Task: find the share of S replaced by Te at which the lattice parameter b of WMo3Se3S5 (Pm) reaches 3.4426 Å, within 0.0100 Å. Calculations with rev-vdW-DF2 in VASP answer this. The available settings are 0, 20, 60, 80 and 100 %, and nothing in between can be run.

Run one: 60 %, giving 3.3536 Å. Too low so far. With a single point the direction is unknown, so 20 % is tried next, giving 3.2634 Å.

Drawing a straight line through the last two results puts the target at about 99 %. The run at 100 %, the nearest setting, gives 3.4456 Å. Close enough to 3.4426 Å. The search stops after three runs.